Matching a wanted net spin moment per atom within a set of crystals that contain strontium

Which of 8 crystals that contain strontium has a net spin moment per atom of 0.116 μB, within 0.020 μB? The net spin moment per atom is calculated for one candidate at a time with PBE in ABINIT 10.8.3. Earlier calculations provide the density of states near the Fermi level for every candidate, as given in the following table.

```
candidate  structure  DOS within 0.2 eV of the Fermi level (states/eV per atom)
Sr2Fe2O5      P4/mmm                                                       0.30
Sr2NbRuO6     P4/mmm                                                       0.25
Sr2HfRuO6       I4/m                                                       0.28
SrRuO3        I4/mcm                                                       0.43
Sr2Ni2O5      P4/mmm                                                       0.93
Sr2TiVO6      P4/mmm                                                       0.25
Sr2RuSnO6       I4/m                                                       0.36
Sr2Co2O5      P4/mmm                                                       0.64
```

The selection is guided by a trend seen in earlier results for crystals that contain strontium: those with a higher density of states near the Fermi level tend to have a larger net spin moment per atom. Sr2Co2O5 is calculated first. Its net spin moment per atom is 0.597 μB. Being too high, the last result points to a lower density of states near the Fermi level. Sr2NbRuO6, with 0.25 states/eV per atom, is calculated next and gives 0.118 μB. This candidate satisfies the target within the tolerance, which completes the search after two runs.